The aim is to find the share of Cd replaced by Mg that gives Cd6Te3Se2S (Cm) an effective hole mass of 0.530 mₑ, to within 0.020 mₑ. We run calculations with PBE in VASP to find it. Only the following settings are possible for the runs: 0, 16.7, 83.3 and 100 %.

We start at 100 %. The result is 0.585 mₑ.

The search started at one end of the range, and the result was too high. That leaves only the settings on one side. I chose 83.3 % for the next run. The result was 0.535 mₑ. That is close enough to the target of 0.530 mₑ. The search stops here.